The electronic permittivity of Al2AsP (Pmn2_1) should come to 9.01, within 0.01. I searched for the biaxial strain in the (001) plane that does this, using PBEsol in VASP 6.6.1. The calculations can only be done at -0.8, 0, +0.8 and +1.6 %, so those are the values to pick from.

At 0 %, the result was 8.99. That is too low. One run doesn't tell which way to go, so I ran a second one at -0.8 %. It gave 8.97.

A linear estimate from the last two runs puts the target near +0.80 %. I used +0.8 %, the closest setting available. The result was 9.02. This lies within the tolerance of the target. The search took three runs.